This search goes through 12 crystals that contain zinc one at a time, calculating the mean nearest-neighbour distance with PBEsol in the unnamed code, until one reaches 2.34 Å within 0.01 Å. The mean atomic mass of every candidate is already known and is listed below.

```
candidate      structure  mean atomic mass (u)
MgZnAg              Cmcm                    66
Zn3SeS2             Imm2                    57
MnZn3         Cu3Au type                    63
ZnHg2Te3      I2_12_12_1                   142
DyLuZn17             R3m                    76
NaScZn4P4           P2/m                    45
Zn2HgTe3      I2_12_12_1                   119
ZnCdHgSe3           Imm2                   103
MgZnGaAgS4           I-4                    49
ZnCu3O4             Pmmm                    40
Mg3Zn2Hg3Se8        Cmm2                    90
Zn2SeS              C2/m                    60
```

The choice is steered by earlier results for crystals that contain zinc, in which mean atomic mass and mean nearest-neighbour distance mostly rise together, a higher mean atomic mass going with a larger mean nearest-neighbour distance.

1. First up is DyLuZn17, which gives 2.58 Å.
2. Since that is too high, ZnCu3O4 is run next for its lower mean atomic mass (40 u). It gives 2.08 Å.
3. Linear estimate from the last two results: a mean atomic mass of about 59 u. The closest remaining candidate is Zn2SeS, at 60 u, which gives 2.51 Å.
4. On a straight line through the last two results, the target would lie at a mean atomic mass of roughly 52 u. Among the remaining candidates MgZnGaAgS4 comes closest, with 49 u. It gives 2.34 Å.

This crystal is the one sought, and the search ends.